I looked for the biaxial strain in the (001) plane at which Mg2In2CdSiO8 (Cm) has a mean nearest-neighbour distance of 1.923 Å, allowing 0.001 Å either way, using PET-OMAD-S in UPET. Runs are possible only at the following settings: -1.6, -0.8, 0, +0.8 and +1.6 %.

The starting point was 0 %, where the result was 1.931 Å. It is known that stretching a crystal usually moves its atoms apart. As the value was too high, the next run used −0.8 %, and the result was 1.927 Å. Drawing a straight line through the last two results, one arrives at about −1.60 %. The closest setting available is −1.6 %, and it gave 1.923 Å. As this is within the tolerance, no further runs were needed. The search took three runs in total.